**Which pressure yields the wanted volume per atom for SnPbTeS (P4/mmm)**

The volume per atom of SnPbTeS (P4/mmm) should come to 29.99 Å³, within 0.09 Å³. The pressure that achieves this is sought with PBE in VASP. At 0, 1, 2 and 3 GPa a run is possible, and at no other setting.

At 0 GPa, the first result is 30.67 Å³. Because pressure lowers the volume per atom, a value that is too high calls for a move toward 2 GPa. There the result is 29.43 Å³.

A straight line through the last two runs reaches the target near 1.1 GPa. The nearest available setting is 1 GPa, which gives 30.02 Å³. That is within the tolerance of the target, so the search ends.